For BaTiO3 (P4mm), the biaxial strain in the (001) plane is varied until the calculated minimum direct gap equals 2.23 eV within 0.01 eV. All runs use PBE in VASP. Calculations are available only at the following settings: -0.75, 0, +0.75 and +1.5 %.

The starting point is 0 %. The result there is 2.34 eV.
This is above the target. As a single run does not show in which direction to move, a second run is made at -0.75 %. It gives 2.42 eV.
Using a linear estimate from the last two runs, the target lies at about +1.03 %. The nearest available setting, +0.75 %, gives 2.27 eV.
A linear estimate from the last two runs places the target near +1.15 %. The run is therefore made at +1.5 %, the closest available setting, and gives 2.20 eV.
The neighbouring settings +0.75 % and +1.5 % give results on either side of 2.23 eV, and both miss the tolerance. The best available setting is therefore +1.5 %, with 2.20 eV. On a straight line between the two results, the target corresponds to about +1.18 %.